Picking from films that contain sodium by ionisation energy

The aim is a crystal with an ionisation energy of 5.2 eV, within 0.2 eV, chosen from 9 films that contain sodium. Candidates are calculated one by one with HSE06@PBE in GPAW 26.7.0. These values rest on structures that had already been relaxed, using r2SCAN rather than the present method. For each candidate the band gap is already available from earlier calculations. I list them here.

\begin{tabular}{lrrr}
\hline
candidate & crystal structure & film & band gap (eV) \\
\hline
NaBiF4(11-20) & R-3m & 6.0 Å & 5.19 \\
NaTaN2(11-20) & R-3m & 9.3 Å & 2.62 \\
Na2PdC2(11-20) & P-3m1 & 4.5 Å & 2.02 \\
NaNO2(110) & Imm2 & 9.1 Å & 4.47 \\
NaSbO2(001) & C2/c & 8.7 Å & 2.85 \\
Na4ZnCdS4(001) & I222 & 16.3 Å & 3.12 \\
Na2TeO3(100) & Pma2 & 21.2 Å & 3.70 \\
NaMgF3(001) & Pnma & 8.0 Å & 8.04 \\
NaBiF6(001) & Fm-3m & 8.6 Å & 5.41 \\
\hline
\end{tabular}

I rely on a pattern seen earlier for films that contain sodium: those with a larger band gap mostly show a higher ionisation energy.

1. For NaTaN2(11-20), the first candidate, I find 4.5 eV.
2. Since the value lies below the target, I choose a crystal with a larger band gap. This is Na4ZnCdS4(001) (3.12 eV), which gives 5.6 eV.
3. From a linear estimate based on the last two results, the target should lie near a band gap of 2.94 eV. The closest remaining candidate is NaSbO2(001) (2.85 eV). It gives 5.3 eV.

This is near enough to 5.2 eV, and I take this crystal as the one sought.